Problem: find the biaxial strain in the (001) plane at which the minimum direct gap of Rb6AlGaO6 (Cm) reaches 2.600 eV within 0.007 eV. The minimum direct gap is calculated with PBE in Quantum ESPRESSO. Calculations are available only at the following settings: -3.6, -2.4, -1.2 and 0 %.

At 0 % the calculation yields 2.457 eV. With −1.2 %, the next run gives 2.508 eV. This setting was chosen because the first run, made at the outermost available setting, gave a value below the target, which leaves settings on one side only. Assuming a straight line through the last two results, the target lies near −3.4 %. The run is made at the closest available setting, −3.6 %, and gives 2.600 eV. The tolerance is met, and no further runs are needed. The search took three runs.